We ask at which pressure the shortest interatomic distance of GaN (CsCl type) reaches 2.327 Å, within 0.002 Å. PBEsol calculations in the unnamed plane-wave code answer this. Calculations are available only at -1, 0, 0.3, 0.7, 1.5, 3, 5, 7.5 and 10 GPa.

At 0 GPa, the result is 2.341 Å. So far the value is too high. The next setting is 0.7 GPa, chosen because pressure usually brings the atoms closer together. It gives 2.338 Å.

A linear estimate from the last two runs gives about 3.27 GPa. We run at 3 GPa, the closest setting, and obtain 2.328 Å. The run at 3 GPa gives 2.328 Å and meets the target.